**Searching crystals of space group I4/mmm for a chosen density of states near the Fermi level**

The search is for one of 11 crystals of space group I4/mmm with a density of states near the Fermi level of 0.215 states/eV per atom, give or take 0.030 states/eV per atom. Each candidate is calculated in turn with MVS in VASP. The crystal structures were relaxed beforehand with r2SCAN, a different method from the one used for these values. To guide the search, the mean atomic mass of each candidate is listed below:

```
candidate	mean atomic mass (u)
Cu2AgPt	107.5
V7Ni	51.9
Cu4Ag3	82.5
ZrTi2N3	38.2
Hf2NbC3	81.0
V7Ir	68.6
V7Ru	57.2
V7Cu	52.5
V7Fe	51.6
Cu2AgAu	108.0
V4Pd5	81.8
```

Among crystals of space group I4/mmm, a higher mean atomic mass has mostly gone together with a lower density of states near the Fermi level in earlier results. That helps decide which candidate to try.

First up is V7Fe, and its density of states near the Fermi level is 1.086 states/eV per atom. The result is above the target, so we turn to a crystal with a higher mean atomic mass, namely Cu2AgPt (107.5 u), which gives 0.244 states/eV per atom. This is the crystal we were looking for.